# Finding a crystal with a target minimum direct gap among crystals that contain gallium

This search goes through 11 crystals that contain gallium to find one whose minimum direct gap is 0.529 eV, within 0.040 eV. Candidates are run one at a time with PBE+D3 in SIESTA 5.4.2. Earlier calculations give the mean nearest-neighbour distance of each candidate, listed in the table below.

| candidate | mean nearest-neighbour distance (Å) |
|---|---|
| GaIn2P3 (Cm) | 2.4645 |
| Al2GaInP4 (R3m) | 2.4010 |
| GaP (wurtzite) | 2.3805 |
| GaSe (P6_3mc) | 2.4854 |
| Ga3SbAsP (Imm2) | 2.4924 |
| Ga2In2Se3S (Cm) | 2.5559 |
| Ga3AlAs4 (P3m1) | 2.4858 |
| Ga8Te3Se3S2 (Pm) | 2.4939 |
| AlGaInP3 (Cm) | 2.4111 |
| GaS (P6_3mc) | 2.3657 |
| Ga2SeS (P6_3mc) | 2.4335 |

Among crystals that contain gallium, a larger mean nearest-neighbour distance has mostly gone with a smaller minimum direct gap in earlier results, and the search uses this to choose the next candidate.

We start with GaS, which gives 1.583 eV.

That is too high, so the next candidate has a larger mean nearest-neighbour distance: Ga8Te3Se3S2, with 2.4939 Å. It gives 0.496 eV.

Since this matches 0.529 eV within the tolerance, the search ends with this crystal.